# Picking one of the crystals of the Cu3Au type by its density

Our question: which of 12 crystals of the Cu3Au type has a density of 15.4 g/cm³, within 0.5 g/cm³? We calculate the density for one candidate at a time, with PBE in the unnamed plane-wave code.

Below is the known mean atomic mass of each candidate.

```
candidate  mean atomic mass (u)
K3Al                         36
In3O                         90
RbAl3                        42
PdOs3                       169
Zn3O                         53
BaZn3                        83
SrIr3                       166
KAl3                         30
LiTa3                       137
NaZr3                        74
Ca3Si                        37
CsAl3                        53
```

Among crystals of the Cu3Au type, a higher mean atomic mass mostly goes with a higher density. This guides our choice. The first candidate is Ca3Si. Its density comes out at 2.2 g/cm³. With the result below the target, the search moved to SrIr3, whose mean atomic mass is higher at 166 u, and obtained 15.7 g/cm³. That is our crystal. In total we made two runs.